Here is how I searched the 9 crystals that contain silicon for one with a transverse speed of sound of 3.87 km/s, to within 0.10 km/s. Each transverse speed of sound was calculated separately with SevenNet-l3i5 in SevenNet 0.13.0.

The mean atomic mass was known beforehand for all candidates, and I have listed it in the table below.

```
candidate    structure  mean atomic mass (u)
Si3Sn5            P3m1                    85
ZnCu2SiO4        P-3m1                    36
CoIrSiGe          P2_1                    88
MgSiN2            P3m1                    20
La2FeSiO6          P-1                    46
NiPd3Pt2Si3       Amm2                    95
ZrHfTi2Si8          Pm                    49
Mg3NiSi2O8      Pmc2_1                    23
Ni6Ir2Si7Ge         Pm                    63
```

In earlier results for crystals that contain silicon, the ones with a higher mean atomic mass mostly have a lower transverse speed of sound, so I picked candidates with that in mind.

I started with La2FeSiO6, whose transverse speed of sound came out at 2.37 km/s. This was too low, which called for a lower mean atomic mass. I chose MgSiN2 at 20 u, and the result was 4.74 km/s. The last two results, joined by a straight line, point to a mean atomic mass of about 30 u. Among the remaining crystals ZnCu2SiO4 is closest, with 36 u, and it gave 2.54 km/s. A straight line through the last two results puts the target at a mean atomic mass of about 26 u. Of the crystals left, Mg3NiSi2O8 comes nearest, at 23 u, and it gave 4.48 km/s. No match turned up. Based on the rule behind the search and on what we have so far, the mean atomic mass of the crystal we are after ought to lie between 23 u and 36 u. The untried candidates all fall outside that range, so the search stops here, with Mg3NiSi2O8 at 4.48 km/s as the closest result.